## MnCoNi6 (P4/mmm): finding the biaxial strain in the (001) plane that gives the wanted volume per atom

We want the volume per atom of MnCoNi6 (P4/mmm) to be 11.28 Å³, give or take 0.01 Å³. The setting we change is the biaxial strain in the (001) plane. Each run is an MEAM calculation in LAMMPS 22 Jul 2025. Only a fixed set of settings can be run: -1.6, -0.8, 0, +0.8 and +1.6 %.

Our first setting is -1.6 %. It gives 10.99 Å³.
With the value too low, we look to what we know: stretching a crystal usually gives it more volume. This points to 0 %, which gives 11.14 Å³.
The linear estimate from the last two runs is about +1.49 %. The nearest setting is +1.6 %. There we get 11.28 Å³.
That is within the tolerance, so the search stops here.